So for HfN (rock salt), we're looking for the share of Hf replaced by Zr where the shear modulus comes out at 168.7 GPa, within 0.6 GPa. The runs are r2SCAN, done in VASP. The choices are 0, 25, 50, 75 and 100 %. Those are the only settings we can run.

Let's begin at 75 %. We get 160.4 GPa. We're below the target. Which way to move? One run can't say. So we try 50 %, and get 162.9 GPa. Good direction. Not enough, though. We push on to 25 % and get 165.9 GPa. The straight line through the last two results reaches the target near 2 %. So next is 0 %, the closest we have. That gives 169.0 GPa. Close enough to 168.7 GPa. We can stop.